I search for the biaxial strain in the (001) plane that brings the strain normal to the plane of Te (Pm-3m) to −0.557 % ± 0.100 %, calculating with LDA in GPAW 26.7.0. Available settings: -2, -1, +1 and +2 %. Calculations at other settings are not possible.

At +2 %, the result is −1.007 %.

The value so far is too low. Since a crystal that is stretched in a plane usually gets thinner across it, I moved to −1 %, which gives 0.599 %.

From a straight line through the last two points, the target lies at roughly +1.2 %. I use +1 % and get −0.624 %.

That is within the tolerance, so the search ends here.